Target: a mean nearest-neighbour distance of 2.950 Å, within 0.030 Å, among 11 crystals that contain tin. Calculations are LDA in ABINIT 10.8.3, one candidate per run.

Known beforehand for all candidates: the mean atomic mass, as follows.

| candidate | structure | mean atomic mass (u) |
|---|---|---|
| CaSnO3 | Amm2 | 41 |
| SnO2 | P6_3mc | 50 |
| SnSe | rock salt | 99 |
| ZrNi2Sn | Heusler | 82 |
| SnC | wurtzite | 65 |
| Sn3TeSeS | P3m1 | 99 |
| LiInSn | half-Heusler | 80 |
| CoNiSiSn | P4mm | 66 |
| BaSrTiSnO6 | Pmm2 | 49 |
| SnSO | P2_13 | 56 |
| SnS2 | Fd-3m | 61 |

For crystals that contain tin, earlier results suggest that when the mean atomic mass is higher, the mean nearest-neighbour distance is mostly larger as well. That guides my next pick. The first candidate is LiInSn, and its mean nearest-neighbour distance comes out as 2.856 Å. Below target. Next candidate: ZrNi2Sn, mean atomic mass 82 u, which is higher. It gives 2.672 Å. With ZrNi2Sn the result got further from the target, so the mean atomic mass alone does not decide it. To bring the value up I chose SnSe, whose mean atomic mass of 99 u is higher. Its result is 2.948 Å. Close enough to 2.950 Å. This is the one.